The question considered is which pressure brings the density of Ta2InBiSe8 (P2) to 7.480 g/cm³, with a tolerance of 0.020 g/cm³. It is answered by MACE-MPA-0+D3(BJ) calculations in MACE 0.3.16. Results exist for the settings 0, 0.5, 1, 1.5 and 2 GPa only. Intermediate settings were not computed.

At 0 GPa, the initial calculation yields 7.373 g/cm³. As pressure raises the density, and the value obtained so far was too low, the search continued with 0.5 GPa. The result was 7.489 g/cm³. As the result falls within the tolerance, the search is complete. For reference, interpolation between the runs gives about 0.461 GPa for exactly 7.480 g/cm³.